The target is a refractive index of 2.4, within 0.1. The candidates are 13 crystals that contain aluminium. They are calculated one after the other with PBEsol in VASP.

We start from earlier calculations of the band gap. The table gives it for every candidate.

| candidate | band gap (eV) |
|---|---|
| AlBN2 (Pmn2_1) | 4.004 |
| AlGaO3 (R-3c) | 2.991 |
| AlAgSeS (I2_12_12_1) | 1.482 |
| Al4GaAsP4 (Cm) | 1.353 |
| MgAlGaO4 (Imma) | 3.897 |
| Y2AlInN4 (P2/m) | 1.434 |
| AlGa2N3 (Imm2) | 2.438 |
| K2NaAlH6 (Fm-3m) | 2.262 |
| GaAl3N4 (P-4m2) | 3.129 |
| AlIn2F9 (P-3m1) | 4.391 |
| Li2AlGaTe4 (I-4) | 1.657 |
| CaLaAlO4 (I4mm) | 3.003 |
| AlGaInP3 (Imm2) | 1.417 |

We rely on a trend seen in crystals that contain aluminium. There, the refractive index is mostly lower when the band gap is larger. The trend applies only to crystals that contain aluminium.

The search begins with CaLaAlO4. The result is 2.1. Since the result is too low, the next choice is AlGa2N3, with a smaller band gap of 2.438 eV. The calculation gives 2.3. Its result lies within the tolerance of the target value, 2.4. This crystal is the one sought.